**Tuning ZnCdO2 (P3m1) to a target in-plane stress by way of the biaxial strain in the (0001) plane**

Goal: find the biaxial strain in the (0001) plane at which the in-plane stress of ZnCdO2 (P3m1) reaches 1.87 GPa, within 0.30 GPa. Calculations with PBEsol in Quantum ESPRESSO answer this. We can run at -2.4, -1.2, +1.2 and +2.4 %, nothing in between.

The first run, at −2.4 %, gives −3.58 GPa.
Next run: −1.2 %, chosen because the value is too low and more stretching needs more tensile stress. It gives −1.69 GPa.
A linear estimate from the last two runs points to about +1.1 %. The closest available setting, +1.2 %, gives 1.68 GPa.
Close enough to 1.87 GPa, and the search stops here.

All runs above, in order of execution:

```
strain (%)  in-plane stress (GPa)
−2.4                        −3.58
−1.2                        −1.69
1.2                          1.68
```